Candidates come from a set of 10 crystals of space group P-43m that contain sulfur, and PBEsol calculations in VASP give the Grüneisen parameter of each in turn until one reaches 0.366, within 0.020. For each candidate, earlier calculations supply the Debye temperature, shown in the table that follows.

```
candidate  elastic Debye temperature (K)
Cd4TeS3                           198.16
Zn4TeS3                           307.37
Be4Te3S                           376.82
BeHg3S4                           216.75
Zn3BeS4                           410.72
Cd4SeS3                           209.21
Cd4Se3S                           188.40
Cd4Te3S                           169.97
Hg4TeS3                           148.82
Mg3ZnS4                           344.03
```

The search draws on earlier results for crystals of space group P-43m that contain sulfur, which show that a higher Debye temperature mostly comes with a larger Grüneisen parameter.

First, we calculate Cd4Se3S and obtain 0.442. Since the value is too high, the next choice is Hg4TeS3, with a lower Debye temperature of 148.82 K. The calculation returns 0.358. That identifies the crystal in question, which ends the search after two runs.